This page tracks a search for the biaxial strain in its plane that brings the effective electron mass of MoS2 (single layer) to 0.45 mₑ within 0.01 mₑ, with each run done in VASP at the PBE level. Because runs can only be done at -2.4, -1.2, 0, +1.2 and +2.4 %, the question has to be settled at one of these settings.

The first run, at −2.4 %, gives 0.74 mₑ. The first run used the setting at the very end of the range, and its result came out too high. That leaves only the settings on one side of it, so the next run used 0 %, which gave 0.45 mₑ. With that, the result sits within the tolerance of the target, and the search closes after two runs.